Which of 11 crystals that contain chromium has a maximum atomic spin moment of 3.104 μB, within 0.050 μB? The maximum atomic spin moment is calculated with PBEsol in Quantum ESPRESSO, one candidate at a time.

For each candidate, the volume per atom is known from earlier calculations:

\begin{tabular}{lrr}
\hline
candidate & structure & volume per atom (Å³) \\
\hline
TiNbCrN3 & P3m1 & 9.42 \\
CrAuTe2 & P-3m1 & 22.70 \\
CrPdSb2 & P-3m1 & 19.96 \\
CrPtO2 & C2/m & 10.73 \\
ZnCr4FeS8 & F-43m & 17.08 \\
CrMo2N & P6\_3/mmc & 12.16 \\
CrAs2O6 & P-31m & 9.97 \\
KCrF3 & I4/mcm & 14.01 \\
Nb2CrCN2 & P-3m1 & 10.01 \\
NbCrS4 & Cmmm & 18.31 \\
Mn2CrSe3 & Immm & 18.06 \\
\hline
\end{tabular}

Earlier results for crystals that contain chromium show that those with a larger volume per atom mostly have a larger maximum atomic spin moment. This guides the choice of candidates.

The search begins with NbCrS4, which gives 2.051 μB.

Below target, so the search moves to CrAuTe2, with a larger volume per atom (22.70 Å³), and obtains 3.120 μB.

Result: CrAuTe2, with 3.120 μB, meets the target of 3.104 μB.